### Selecting a crystal by volume per atom among crystals of space group I-4m2

Of 12 crystals of space group I-4m2, one with a volume per atom of 21.601 Å³, within 0.600 Å³, is sought. Each candidate is calculated in turn with optB88-vdW in VASP 6.6.1. The table gives the known mean atomic mass of each candidate.

| candidate | mean atomic mass (u) |
|---|---|
| AlGa2AsP2 | 50.5 |
| SrZnCuGe2 | 72.4 |
| AlB2AsP2 | 30.9 |
| AlGaPN | 35.4 |
| SrCuAgGe2 | 80.9 |
| Al2InN3 | 35.1 |
| AlIn2AsP2 | 65.6 |
| GeBiSbS4 | 75.9 |
| SrCuPdGe2 | 80.6 |
| GeBiSbSe4 | 102.8 |
| AlIn4As5 | 86.1 |
| SrCuAuGe2 | 98.7 |

Earlier results for crystals of space group I-4m2 show that those with a higher mean atomic mass mostly have a larger volume per atom. This guides the choice among the candidates.

Run 1, AlIn4As5: 28.155 Å³.

Too high, so a crystal with a lower mean atomic mass is next: AlGa2AsP2, with mean atomic mass 50.5 u. It gives 21.684 Å³.

The target is 21.601 Å³, and this crystal meets it. Total: two runs.